I need the thickness of a film with (100) faces at which IrSbTe (Pca2_1) has a mean nearest-neighbour distance of 2.6220 Å, with a tolerance of 0.0010 Å. To find it I ran PET-OMat-S calculations in UPET at several settings. Runs are available only at 6.4, 9.6, 12.8 and 16 Å.

At 9.6 Å the result is 2.6101 Å. The value is below the target. With only one point I cannot tell which way to move, so I ran a second calculation at 12.8 Å, which gives 2.6217 Å. That meets the target within tolerance. I ended the search after two runs.